## Finding a crystal with a wanted band gap among crystals of space group P-4m2

We want to find, among 13 crystals of space group P-4m2, one with a band gap of 5.058 eV give or take 0.100 eV. Each candidate is calculated in turn using GPAW with PBE0@PBE. We started from structures that had been relaxed with PBEsol. Each candidate's mean atomic mass is available from the outset and is listed below.

| candidate | mean atomic mass (u) |
|---|---|
| GaInAsP | 73 |
| Cd2SeS | 84 |
| RbCaInP2 | 60 |
| YTaO4 | 56 |
| AlGaIn2Sb4 | 102 |
| ZrHf3O8 | 63 |
| Ga3InTl2P6 | 77 |
| MgCdSe2 | 74 |
| MgCdO2 | 42 |
| MgCdTe2 | 98 |
| MgCdS2 | 50 |
| YInN2 | 58 |
| NbAlO4 | 31 |

Previous results for crystals of space group P-4m2 show band gap mostly decreasing as mean atomic mass increases, so the candidates are chosen with that in mind.

1. For MgCdSe2, the first candidate, we get 3.108 eV.
2. We need to go up, so we try MgCdS2, whose mean atomic mass of 50 u is lower. The calculation gives 3.858 eV.
3. That is too low, so we move to a crystal with a lower mean atomic mass: NbAlO4, at 31 u. It gives 4.997 eV.

This crystal meets the target within the tolerance. The search took three runs in total.